Setting the density of AlGa4Co5 (P4/mmm) by means of strain along [110] under uniaxial stress

This section looks for the strain along [110] under uniaxial stress that gives AlGa4Co5 (P4/mmm) a density of 8.834 g/cm³, within 0.006 g/cm³. All runs use HSE06 in the unnamed code. Calculations are available only at -1.5, -0.75, 0, +0.75 and +1.5 %.

Run 1 is at 0 % and gives 8.774 g/cm³. A result that is too low calls for a change of setting. The change is chosen because stretching a crystal usually lowers its density. −0.75 % is taken next. It yields 8.805 g/cm³.

The straight line through the last two points gives −1.45 %. The nearest possible setting is −1.5 %. There the value is 8.834 g/cm³. The target of 8.834 g/cm³ is reached within the tolerance. The search ends after three runs.